**Selecting a crystal by Debye temperature among crystals of four elements**

This search looks among 11 crystals of four elements for a Debye temperature of 343.13 K, within 10.00 K, calculating one candidate at a time with SevenNet-0 in SevenNet 0.13.0.

The table lists the mean atomic mass of each candidate, which is already known.

| candidate | structure | mean atomic mass (u) |
|---|---|---|
| Lu2HfSiO7 | Cm | 61 |
| BaCaHf2O6 | P4/mmm | 63 |
| MgHgTeSe | R3m | 108 |
| MgZn3Cd2O6 | Cm | 45 |
| Sc2TiBiO6 | R3 | 44 |
| Al3InSb2P2 | R3m | 63 |
| Ga6SbAsP4 | Cm | 62 |
| Si2Ge3SnN8 | Pm | 36 |
| Al4Ni2PtRu | R-3m | 65 |
| AlGaInAs3 | Cm | 73 |
| SiGeSn2O8 | I-4m2 | 39 |

Guiding the choice here is a trend from earlier results for crystals of four elements, in which a higher mean atomic mass mostly comes with a lower Debye temperature.

Al4Ni2PtRu is the first candidate. Its Debye temperature is 282.28 K. Too low. Next comes Lu2HfSiO7, whose mean atomic mass is lower at 61 u, and it gives 350.40 K. Here the result falls within the tolerance, identifying this crystal as the one looked for.